Finding the pressure that gives BiSbTe2Se (C2) a chosen lattice parameter b

For BiSbTe2Se (C2), the lattice parameter b should reach 7.736 Å, within 0.010 Å. The pressure needed is found with PET-OMAD-S in UPET. The choice is limited to 0, 1, 2 and 3 GPa, since runs are possible only there.

A first run at 0 GPa yields 7.827 Å.

The value so far is too high. Since pressure usually shortens the lattice parameters, the next setting is 1 GPa, which gives 7.734 Å. The search therefore ends, since the result is within the tolerance.